This section determines, by PBE calculations in CP2K 2026.2, the pressure that brings the lattice parameter c of SiSn (I-4m2) to 3.01 Å within 0.01 Å. Runs can be performed at 0, 1.5, 3 and 6 GPa, and at no other setting.

At 0 GPa the calculation yields 3.06 Å. Present result: too high. Relevant relation: pressure usually shortens the lattice parameters. Next setting: 1.5 GPa. Result at 1.5 GPa: 3.03 Å.

The linear estimate based on the last two runs is 2.5 GPa. At 3 GPa, the nearest setting available, the result is 3.01 Å. The tolerance is met, and no further runs are needed. The search took three runs.

The table gives every run in order of execution.

```
pressure (GPa)	c (Å)
0	3.06
1.5	3.03
3	3.01
```